**CrGa4 (C2/m): finding the right biaxial strain in the (001) plane for a target maximum atomic spin moment**

Task: tune the biaxial strain in the (001) plane until CrGa4 (C2/m) has a maximum atomic spin moment of 2.40 μB, within 0.02 μB. All runs are PBE in VASP. The available settings are limited to -2, -1, 0, +1 and +2 %, and the answer must be sought among these.

Starting point 0 %, result 2.59 μB. Too high so far. To see which direction helps, a second run at +2 %: 2.79 μB. Going by a linear estimate, about -1.9 %. The nearest setting is -2 %, giving 2.41 μB. That matches 2.40 μB within the tolerance. Search finished.